The target is a lattice parameter b of 6.00 Å for Ba2LaSbO6 (C2/m), within 0.01 Å. I varied the pressure and calculated each setting with PBEsol in VASP. The runs are limited to 0, 3, 6 and 12 GPa.

The first run, at 12 GPa, gives 5.89 Å. The current value is too low. The relevant fact here is that pressure usually shortens the lattice parameters. Following it, the next setting is 3 GPa. That run gives 6.02 Å. The target is bracketed by 3 GPa and 12 GPa. A run at 6 GPa, between the two, gives 5.97 Å. Between the neighbouring settings 3 GPa and 6 GPa, the result passes through 6.00 Å. Neither of them lands within the tolerance, though. 3 GPa comes closest, with 6.02 Å. If the result changed linearly between them, the target would sit at roughly 4.2 GPa.